### Searching crystals that contain aluminium for a given minimum direct gap

Task: among 12 crystals that contain aluminium, identify one whose minimum direct gap is 3.70 eV to within 0.10 eV. The minimum direct gap is obtained with r2SCAN calculations in VASP, one crystal at a time.

Each candidate's mean atomic mass is already available and is listed here.

| candidate | structure | mean atomic mass (u) |
|---|---|---|
| Sr2NbAlO6 | Fm-3m | 39.1 |
| AlGa3P4 | P-4m2 | 45.0 |
| LuSc2AlN4 | I-4m2 | 43.5 |
| AlAuO2 | R-3m | 64.0 |
| Al3Sb2As | Imm2 | 66.6 |
| AlGaO3 | R-3c | 28.9 |
| Sc4AlIn3N8 | Pm | 41.5 |
| Al5BN6 | P3m1 | 19.1 |
| AlInSbAs | P3m1 | 84.6 |
| AlSb | P4_2/mnm | 74.4 |
| Al2SbAs | Pmn2_1 | 62.7 |
| AlCd2AgSe4 | I-42m | 84.4 |

In earlier results for crystals that contain aluminium, the mean atomic mass and minimum direct gap mostly move in opposite directions, a higher mean atomic mass going with a smaller minimum direct gap. This shapes the choice.

First, Al5BN6: 4.69 eV. Since the value exceeds the target, we choose a higher mean atomic mass: Sr2NbAlO6 (39.1 u), which gives 3.46 eV. Too low, so AlGaO3 is tried next, with its lower mean atomic mass of 28.9 u. Result: 3.74 eV. This crystal therefore meets the requirement, which ends the search.